Using the unnamed code at the PBE level, we looked for a crystal among 11 crystals with the cubic Laves structure whose density is 4.462 g/cm³, within 0.400 g/cm³, one calculation at a time. Known values of the mean atomic mass for the candidates are as follows.

```
candidate  mean atomic mass (u)
W2Ge                        147
NaZr2                        68
BO2                          14
Cd2I                        117
WSi2                         80
K2Ti                         42
FeNi2                        58
BeAs2                        53
Cr2Ni                        54
IrRu2                       131
Ag2Pt                       137
```

Earlier results for crystals with the cubic Laves structure suggest that the density is mostly higher where the mean atomic mass is higher, and the search uses this as a guide.

For K2Ti, the first candidate, the density is 1.754 g/cm³. The value is too low, so the next candidate, NaZr2, has a higher mean atomic mass (68 u). It yields 4.306 g/cm³. This crystal matches the target of 4.462 g/cm³, and the search stops.